## Search for the strain along [001] under uniaxial stress that sets the uniaxial stress of Cr2SiO4 (Fddd)

We determine, with PBE calculations in Quantum ESPRESSO 7.5, the strain along [001] under uniaxial stress that brings the uniaxial stress of Cr2SiO4 (Fddd) to -5.601 GPa within 0.700 GPa. The available settings are limited to -3, -1.5, +1.5 and +3 %.

The first run, at +1.5 %, gives 3.670 GPa. Given that more stretching needs more tensile stress and that the present value is too high, the next run uses -1.5 %. Its result is -3.158 GPa. The last two runs, joined by a straight line, point to about -2.6 %. At -3 %, the nearest available setting, the result is -5.855 GPa. The target value -5.601 GPa is reached within the tolerance, which ends the search.

The complete sequence of runs described above is given in the following table.

```
strain (%)	uniaxial stress (GPa)
1.5	3.670
-1.5	-3.158
-3	-5.855
```